Target: an entropy at 298 K of 42.4 J/(K·mol of atoms), within 1.0 J/(K·mol of atoms), among 11 crystals of space group P-4m2. Each candidate is calculated in turn with PBEsol in Quantum ESPRESSO.

Known mean nearest-neighbour distance of the candidates, from previous calculations:

| candidate | mean nearest-neighbour distance (Å) |
|---|---|
| Ga2SbP | 2.459 |
| InBAs2 | 2.272 |
| HgCdTe2 | 2.818 |
| GaInSb2 | 2.703 |
| Al2PN | 2.059 |
| In2PN | 2.291 |
| B2PN | 1.728 |
| CdHgS2 | 2.532 |
| Al2SbP | 2.470 |
| MgZnSe2 | 2.480 |
| Ga2PN | 2.099 |

Previous results for crystals of space group P-4m2 indicate that a larger mean nearest-neighbour distance mostly comes with a higher entropy at 298 K. Candidates were chosen with this in mind. The search starts with MgZnSe2, for which an entropy at 298 K of 34.9 J/(K·mol of atoms) is obtained. Below target, so the next candidate has a larger mean nearest-neighbour distance: GaInSb2 at 2.703 Å, giving 41.7 J/(K·mol of atoms). This crystal meets the target. The search was completed in two runs.